A series of MEAM calculations with LAMMPS was used to identify the strain along [001] under uniaxial stress at which the transverse strain of Co7Cu (C2/m) comes to 0.35 %, within 0.03 %. Calculations are available only at the following settings: -1, -0.5, +0.5 and +1 %.

An initial calculation at +0.5 % yields -0.17 %. It is known that a crystal that is stretched in one direction usually shrinks across it. As the value so far was too low, the search moved to -0.5 %, where the result was 0.17 %.

Drawing a straight line through the two most recent runs gives an estimate of about -1.03 %. The nearest setting available is -1 %, which yields 0.34 %. This lies within the tolerance of the target value, and the search therefore stops here.